# Finding the strain along [010] under uniaxial stress at which Li2MnO3 (C2/m) reaches a target band gap

We sought the strain along [010] under uniaxial stress at which the band gap of Li2MnO3 (C2/m) reaches 2.65 eV, within 0.01 eV, using PBE+U calculations in SIESTA 5.4.2. Prior to these calculations, all structures were relaxed with LDA. Within this study, runs can be made at -1.6, -0.8, 0, +0.8 and +1.6 % and at no other setting.

Starting from -1.6 %, we obtain 2.75 eV.

0 % was tried next, because the first run, made at the end of the range of settings, gave a value that was too high and left candidates on one side only. It gave 2.69 eV.

Linear estimation from the last two results places the target near +1.07 %, so we ran +0.8 %, which yields 2.65 eV.

This lies within the tolerance, and the search for 2.65 eV ended after three runs.

In the following table, the runs are collected in the order in which they were carried out.

\begin{tabular}{lr}
\hline
strain (\%) & band gap (eV) \\
\hline
-1.6 & 2.75 \\
0 & 2.69 \\
0.8 & 2.65 \\
\hline
\end{tabular}